I want to know at what pressure the lattice parameter a of WSnSe4 (P2/m) comes to 5.6854 Å, within 0.0100 Å, and I determine this from optB88-vdW calculations run in SIESTA. Runs are available only at 0, 1, 2 and 3 GPa.

A first calculation at 0 GPa yields 5.9220 Å. The value so far is too high. Since pressure usually shortens the lattice parameters, I moved to 1 GPa, which gave 5.8155 Å. The straight line through the last two results meets the target at about 2.2 GPa. At 2 GPa, the closest setting, the result is 5.7427 Å. A straight line through the last two runs reaches the target at about 2.8 GPa. The nearest available setting is 3 GPa, which gives 5.6817 Å. This value is acceptable, and I stopped the search.